## Screening crystals of space group Cm by maximum zone-centre phonon frequency without LO shift

Looking among 14 crystals of space group Cm for a maximum zone-centre phonon frequency without LO shift of 314.8 cm⁻¹ within 20.0 cm⁻¹. Maximum zone-centre phonon frequency without LO shift is calculated for one candidate at a time, with PET-OMat-S in UPET.

From earlier calculations, the candidates have the following bulk moduli.

```
candidate    bulk modulus (GPa)
Zn2Pb3Se2S3                31.2
Co2Ni3Cu2                 179.7
W3Si5Ge                   206.8
Mg2ZnHg2Te5                35.0
Al2GaSbP2                  66.1
WMo6C7                    350.3
YScAl4N6                  166.6
Al5GaP5N                   87.0
AlCoNi                    167.3
Mg3HgSe2S2                 48.2
Mn2BiSbO6                  76.4
MgCu5S6                    75.2
SiGe2Pb                    48.9
W5Mo3N8                   332.5
```

For crystals of space group Cm, earlier results link a higher bulk modulus mostly to a higher maximum zone-centre phonon frequency without LO shift, which guides the next choice.

Beginning with W3Si5Ge, the result is 416.6 cm⁻¹.

The result is too high, so YScAl4N6 follows, its bulk modulus lower at 166.6 GPa. Result 747.6 cm⁻¹.

With YScAl4N6 the result moved away from the target. So bulk modulus is not all that counts, and the search continues. To bring the result down, Zn2Pb3Se2S3 was tried, having a lower bulk modulus of 31.2 GPa. It gives 312.2 cm⁻¹.

This crystal lies within tolerance of the target, and the search is complete.